This page records a search for the biaxial strain in the (100) plane that brings the volume per atom of Ni3PtGe4 (Pm) to 14.57 Å³ (tolerance 0.01 Å³), using PET-OMat-S as implemented in UPET. Calculations are available only at -1, -0.5, 0, +0.5 and +1 %.

The value obtained at 0 %, the starting point, is 14.52 Å³.

The result up to this point is too low. Given that stretching a crystal usually gives it more volume, the setting +1 % is taken next, and it gives 14.62 Å³.

The last two runs, joined by a straight line, point to approximately +0.50 %. At +0.5 %, the closest available setting, the value is 14.57 Å³.

This value meets the target within the tolerance, and the search is therefore complete.